The mean nearest-neighbour distance of ZrTaSnS6 (single layer) depends on the share of S replaced by Se. We look for the share of S replaced by Se at which it equals 2.653 Å, within 0.007 Å. All runs use MACE-MPA-0 in MACE 0.3.16. The allowed settings are 0, 33.3, 66.7, 83.3 and 100 %, and no others.

We begin at 0 %. The result is 2.524 Å. A first result below the target at the outermost setting leaves only one direction open. The search therefore turns to 33.3 % and finds 2.547 Å. We keep going in the same direction, to 66.7 %. The value there is 2.585 Å. The last step went the right way, but not far enough. We continue to 100 %. This gives 2.656 Å. We are done. The setting 100 % gives 2.656 Å, which meets the target of 2.653 Å. In total we needed four runs.